For Ga2TeS2 (I4_1md), we seek the share of Ga replaced by Al that brings the electronic permittivity to 5.03, allowing a deviation of 0.04. The values come from unnamed-code calculations with r2SCAN. Calculations are available at 0, 25, 50, 75 and 100 % and at no other settings.

A first calculation is made at 0 % and returns 5.83. Too high a value from the first run, made at the end of the available range, leaves only one direction open. The next run therefore uses 50 % and gives 5.48. Still short of the target after a step in the correct direction, the search continues at 75 %, which gives 5.28. The change was right in direction but too small. A run at 100 %, further along, yields 5.06. Since this falls within the tolerance, the search is complete.